### Bulk modulus of crystals that contain magnesium: search for a target value

Target: a bulk modulus of 21 GPa, within 5 GPa. Candidates: 16 crystals that contain magnesium. Method: PBEsol in VASP, one candidate per run. Values of formation energy for each candidate, from earlier calculations, are listed below.

\begin{tabular}{lr}
\hline
candidate & formation energy (eV/atom) \\
\hline
Mg3Se2S (P3m1) & -1.2726 \\
LuMgNO (P4/mmm) & -2.2604 \\
Mg2ZnCdTe4 (P3m1) & -0.5874 \\
Li5Mg3 (Cmmm) & -0.0466 \\
Mg2Ga3InO8 (R-3m) & -2.1574 \\
MgHg3O4 (Pmmm) & -0.8037 \\
MgAl4PbO8 (F-43m) & -2.6453 \\
MgHfB2O6 (R-3) & -2.9403 \\
CaMgAsCl (Pmm2) & -1.2725 \\
MgBe3Te4 (P-43m) & -0.3988 \\
MgCdHgTe3 (Imm2) & -0.4384 \\
NaNdMgHg (F-43m) & -0.1266 \\
Mg3CdO4 (P-43m) & -2.2548 \\
MgPb2Se3 (P-3m1) & -0.7455 \\
Mg3Te2Se (P-3m1) & -0.9476 \\
Mg2ZnAu3 (P-3m1) & -0.4804 \\
\hline
\end{tabular}

Among crystals that contain magnesium, a higher formation energy has mostly been found together with a lower bulk modulus in earlier results. This trend is used to select candidates.

CaMgAsCl is calculated first and gives 42 GPa. Too high. Moving to a higher formation energy, the next run is Mg3Te2Se (formation energy −0.9476 eV/atom), with a result of 54 GPa. The result for Mg3Te2Se does not follow the trend in formation energy. The search is continued with this in mind. Since the value is above the target, MgBe3Te4 is chosen next for its higher formation energy of −0.3988 eV/atom. It yields 53 GPa. Since the value is above the target, Li5Mg3 is chosen next for its higher formation energy of −0.0466 eV/atom. It yields 23 GPa. With this result the target of 21 GPa is met. This is the crystal sought.